To find which of 14 crystals that contain potassium has a formation energy of -3.36 eV/atom within 0.09 eV/atom, candidates are calculated singly with MACE-MPA-0 in MACE 0.3.16.

The table lists the volume per atom of each candidate from earlier calculations.

| candidate | structure | volume per atom (Å³) |
|---|---|---|
| K3Ta2NbSe9 | P4/mmm | 26.92 |
| KInSeO | Pmm2 | 26.32 |
| KSbO2 | R-3m | 17.32 |
| KPt2S3 | R-3m | 23.77 |
| K5Sr2As3 | I4/mmm | 35.85 |
| K2NbBr3Cl3 | R3m | 32.07 |
| KHf2BiS6 | P4/mmm | 24.60 |
| K2PbO2 | Immm | 23.43 |
| KSrZrNbO6 | P4/nmm | 14.13 |
| KInSe2 | I-42d | 34.29 |
| K3PtO2 | P4_2/mnm | 22.87 |
| KYHf2O6 | P4/mmm | 13.71 |
| K2Si2Pb2O7 | P-3 | 17.43 |
| K3SbCl6 | Fm-3m | 35.90 |

Earlier results for crystals that contain potassium show that those with a larger volume per atom mostly have a higher formation energy. This trend guided the choice of candidates. The first candidate is KSrZrNbO6, with a formation energy of -2.97 eV/atom. The result exceeds the target. KYHf2O6, whose volume per atom is smaller at 13.71 Å³, follows and gives -3.33 eV/atom. This crystal meets the target of -3.36 eV/atom, so the search stops here.